We search 12 single layers that contain tellurium for one with an ionisation energy of 4.758 eV. A deviation of up to 0.100 eV is accepted. Each candidate is calculated in turn with r2SCAN+D3(BJ) in GPAW.

For each candidate, earlier calculations provide the band gap. The table collects these values.

| candidate | band gap (eV) |
|---|---|
| As2Te3 | 0.68 |
| BiSb5Te9 | 0.94 |
| BiSb3Te2Se4 | 1.13 |
| MoTeSe | 1.38 |
| TeSeO6 | 3.29 |
| In2Te5 | 1.36 |
| Bi2Te3 | 1.29 |
| Al2GaTe3 | 2.01 |
| Sb4Te5Se | 0.77 |
| CdMoTeO6 | 3.53 |
| Sn4TeSe4S3 | 1.02 |
| Sb2Te2Se | 0.86 |

We use a rule from earlier results for single layers that contain tellurium. In these crystals, the ionisation energy mostly rises with the band gap. So a larger band gap points to a higher ionisation energy.

We start with Sb4Te5Se. The calculation gives 5.016 eV. The result is too high. The search moves to a smaller band gap. The next candidate is As2Te3, at 0.68 eV. It yields 4.821 eV. This value is close enough to 4.758 eV. The search is complete after two runs.